The density of states near the Fermi level of 11 crystals that contain niobium is calculated one by one with PBEsol in the unnamed plane-wave code until one comes to 0.840 states/eV per atom within 0.020 states/eV per atom. The following values of mean nearest-neighbour distance come from earlier calculations on the candidates.

```
candidate,structure,mean nearest-neighbour distance (Å)
TiNbC,R3m,2.119
TiNb2Ru3,P4/mmm,2.676
Nb2MoN3,P-6m2,2.192
TaNbO4,Cmmm,2.013
Ti2NbC3,P-3m1,2.168
NbCu,I4_1/amd,2.671
HfNb3N4,Pm-3m,2.206
NbMnSi2,P2_1,2.383
K2NbRuO6,Fm-3m,2.105
NbRuMo2,F-43m,2.712
NbRu2,I4/mmm,2.616
```

The candidates are crystals that contain niobium. Earlier results for crystals that contain niobium indicate that a larger mean nearest-neighbour distance mostly comes with a higher density of states near the Fermi level, and this guides which candidate is tried.

NbMnSi2 comes first and gives 0.664 states/eV per atom. This is too low, so a crystal with a larger mean nearest-neighbour distance is next: NbRu2, with 2.616 Å. It gives 0.828 states/eV per atom. The value lies within the tolerance, so this crystal is the answer to the search.